## Screening crystals of space group Cmcm that contain oxygen for a specified volume per atom

For 11 crystals of space group Cmcm that contain oxygen, the aim was to find one with a volume per atom of 16.22 Å³, within 0.20 Å³. The volume per atom was obtained one candidate at a time, with MACE-MPA-0 in MACE.

For each candidate, the mean atomic mass, which was known beforehand, is given in the following table.

```
candidate,mean atomic mass (u)
Li4GeO4,18.3
MgBi2O5,65.3
Na2TeO4,33.9
MgAs2O5,31.8
MnSO4,25.2
MgSb2O5,43.5
CaSeO4,30.5
BaNiO2,57.0
TiFe2O5,29.9
SrSnO3,50.9
LaNbAl2O7,36.2
```

The candidates were chosen with the help of earlier results for crystals of space group Cmcm that contain oxygen, in which a higher mean atomic mass mostly goes together with a larger volume per atom.

1. The first candidate taken was LaNbAl2O7, and its volume per atom came out as 12.35 Å³.
2. Too low a result was obtained, and the next candidate, MgBi2O5, was picked for its higher mean atomic mass of 65.3 u. Its result is 16.20 Å³.

This lies within the tolerance, and the search was stopped after two runs, with this crystal as the result.